This workflow looks for the biaxial strain in the (100) plane that brings the minimum direct gap of WO3 (P2_1/c) to 3.024 eV, allowing a deviation of 0.040 eV, and answers the question with HSE06@PBE calculations in GPAW. The structures used here were relaxed beforehand with PBEsol, a separate method from the one used for the properties. Calculations are limited to a fixed set of settings, namely -3, 0, +1.5 and +3 %.

A first calculation at 0 % yields 3.110 eV. This is too high, and a single run does not show which way the setting should move, so a second run follows at -3 %. It gives 3.319 eV.

Drawing a straight line through the two most recent results puts the target near +1.2 %, so the next run uses the closest available setting, +1.5 %, and obtains 2.893 eV. Because the results for the neighbouring settings 0 % and +1.5 % bracket the target of 3.024 eV without either lying within the tolerance, no setting is selected. The nearer one is 0 %, which gives 3.110 eV. A straight line through both results meets the target at approximately +0.6 %.